Which uniaxial strain along z gives PbF2 (fluorite) a pressure of 1.26 GPa? A deviation of up to 0.20 GPa is accepted. The pressure is calculated with PBEsol in the unnamed code. The available settings are -3, -2.5, -2, -1.5, -1, -0.5, +0.5, +1, +1.5, +2, +2.5 and +3 %. No others can be computed.

Start at +1.5 %. This gives -1.11 GPa. The result is too low, and stretching a crystal lowers the pressure in it. So -1.5 % is the next setting. It yields 1.18 GPa. Close enough to the target of 1.26 GPa. The search ends after two runs.